Search over share of Se replaced by Te for a target volume per atom in CsYCdSe3 (Cmcm)

For CsYCdSe3 (Cmcm), we searched for the share of Se replaced by Te at which the volume per atom equals 37.7 Å³ to within 0.3 Å³, using PBE as implemented in VASP. The setting can take only the values 0, 16.7, 66.7, 83.3 and 100 %, and no other values were available for the calculations.

A first run at 66.7 % gives 36.4 Å³. This lies below the target. To learn in which direction the value changes, a second run was made at 83.3 %, giving 37.8 Å³. With this, the target of 37.7 Å³ is met within the tolerance, and the search is finished after two runs.